### Adjusting biaxial strain in the (001) plane in CrWO6 (P4/mmm) until the mean nearest-neighbour distance matches the target

I am searching for the biaxial strain in the (001) plane that brings the mean nearest-neighbour distance of CrWO6 (P4/mmm) to 1.802 Å, within 0.002 Å. Each run is an r2SCAN calculation in VASP 6.6.1. For this, I am restricted to runs at -3, -2, -1 and 0 %.

At 0 % the result is 1.828 Å.

The current value is too high, and stretching a crystal usually moves its atoms apart. That points me to -2 %, which came out at 1.803 Å.

This is within tolerance, so the search ends after two runs.